To determine the pressure at which GeSnTeS (P4/mmm) attains a volume per atom of 24.166 Å³, within 0.200 Å³, a series of PET-MAD-S 1.6 calculations was carried out in UPET. Calculations are available only at 0, 2, 4 and 8 GPa, so the search is confined to these settings.

At 0 GPa, the initial run yields 26.494 Å³. It is known that pressure lowers the volume per atom. As the result so far was too high, the search continued with 4 GPa, yielding 24.804 Å³.

The last step went in the right direction but not far enough, so the next calculation is made further on, at 8 GPa. It gives 23.567 Å³. The search thus closes without a match. The results at 4 GPa and 8 GPa lie on either side of the target of 24.166 Å³, with 8 GPa the nearer at 23.567 Å³, but neither is within the tolerance. Joining the two results by a straight line puts the target at approximately 6.1 GPa.